# Formation energy of Mg2GeO4 (spinel) as a function of share of Mg replaced by Zn

For Mg2GeO4 (spinel), the share of Mg replaced by Zn is adjusted until the calculated formation energy lies within 0.0400 eV/atom of -2.2017 eV/atom. All runs use PBEsol in Quantum ESPRESSO 7.5. Runs can be performed at 0, 25, 50, 75 and 100 %, and at no other setting.

Run 1: at 75 %, result -1.7852 eV/atom. This is too high. A single run does not show the direction of change, so a second run is made at 50 %, giving -1.9984 eV/atom. The linear estimate based on the last two runs is 26 %. At 25 %, the nearest setting available, the result is -2.2094 eV/atom. The deviation from -2.2017 eV/atom is within the tolerance. The search is complete after three runs.